For SrTa2Bi2O9 (I4/mmm), we search for the pressure that yields a volume per atom of 13.44 Å³ within 0.03 Å³, running PET-OMat-S calculations in UPET. Only the settings 0, 2, 4 and 6 GPa enter the calculations, so the answer must come from among them.

A first run at 0 GPa returns 13.89 Å³. The search now has a value that is too high. Because pressure lowers the volume per atom, it turns to 4 GPa, and this run produces 13.42 Å³. With this result inside the tolerance, the search concludes.